Selecting among sheets that contain aluminium by electron affinity

The goal is an electron affinity of 4.24 eV, within 0.07 eV, and the candidates are 8 sheets that contain aluminium. Calculations with PBE+D3(BJ) in VASP are done for one candidate at a time.

From earlier calculations, the band gap is already known for each candidate. The values are as follows.

```
candidate,form,band gap (eV)
AlCuI4,2 layers,0.53
AlB3P2N2,single layer,1.65
AlGaCl6,single layer,3.97
AlAuSe2,2 layers,0.53
NbAlBr2N2,single layer,1.12
MgAl2S4,single layer,2.14
AlOF,2 layers,5.62
AlCl3,2 layers,5.35
```

Since earlier results for sheets that contain aluminium mostly pair a larger band gap with a smaller electron affinity, the band gap of each candidate serves as a guide to its electron affinity.

1. The search begins with MgAl2S4. Its electron affinity is 3.17 eV.
2. This is too low, so the next candidate has a smaller band gap: AlAuSe2, whose band gap is 0.53 eV. It gives 4.27 eV.

This crystal meets the requirement, and the search ends here.